We want the biaxial strain in the (001) plane at which FeNi (P4/mmm) has a strain normal to the plane of 1.793 %, give or take 0.200 %. The runs below use PBEsol in GPAW 26.7.0. The choice is limited to -2.4, -1.2, +1.2 and +2.4 %, so any answer has to be one of those.

The first run, at +2.4 %, gives −2.411 %. At this point the result is too low. The physics helps here: a crystal that is stretched in a plane usually gets thinner across it. So +1.2 % is the sensible next step, and it returns −1.182 %.

Drawing a straight line through the last two points puts the target near −1.7 %. The closest setting I can use is −1.2 %, and it gives 1.181 %. Right direction, not far enough yet. The run at −2.4 % gives 2.353 %. So the search finishes without a setting that works. The target 1.793 % lies between the values for the adjacent settings −2.4 % and −1.2 %, and neither is within tolerance. −2.4 % is the nearer of the two at 2.353 %. Drawing a straight line between them gives an estimate of about −1.8 %.